From a pool of 15 crystals of space group R3m that contain bismuth, one candidate at a time is calculated with r2SCAN in the unnamed code, with the goal of finding a density of 7.463 g/cm³ to within 0.200 g/cm³.

For each candidate, the mean atomic mass is available in advance and is shown below.

| candidate | mean atomic mass (u) |
|---|---|
| AlGaBiAs | 95 |
| Cd2BiCl | 117 |
| GaCdBiTe | 130 |
| GaInBiSb | 129 |
| AlInBiP | 95 |
| Ga2BiSb | 118 |
| AlBiAsP | 85 |
| GaInBiP | 106 |
| BiSb7 | 133 |
| V2MnCoBi2 | 106 |
| Au2BiCl | 160 |
| Ga3InBBi5 | 138 |
| Ga4CdBi4S | 126 |
| K4ZnBiAs | 72 |
| GaInBiAs | 117 |

The choice of candidates is guided by the observation, from earlier results for crystals of space group R3m that contain bismuth, that a higher mean atomic mass tends to coincide with a higher density.

The search starts with AlBiAsP, yielding 5.196 g/cm³.

As this falls short of the target, a crystal with a higher mean atomic mass is chosen next: Cd2BiCl, with 117 u, which gives 5.576 g/cm³.

Since the result lies below the target, the next candidate should have a higher mean atomic mass. The choice is Ga3InBBi5 (138 u), giving 7.378 g/cm³.

Ga3InBBi5 meets the target with 7.378 g/cm³, after three runs.